We searched for the strain along [010] under uniaxial stress that brought the density of LuZr (Cm) to 9.11 g/cm³, within 0.01 g/cm³, using PBEsol calculations in the unnamed code. Runs could be carried out only at -2.4, -1.6, -0.8 and 0 %.

A first run was made at 0 %. It gave 8.98 g/cm³.
The value at that point was too low. Since stretching a crystal usually lowers its density, the next run used −0.8 %, which gave 9.02 g/cm³.
From the last two runs, a linear estimate placed the target near −2.60 %. We used the closest available setting, −2.4 %, and obtained 9.11 g/cm³.
This was close enough to the target, and we stopped the search at that point.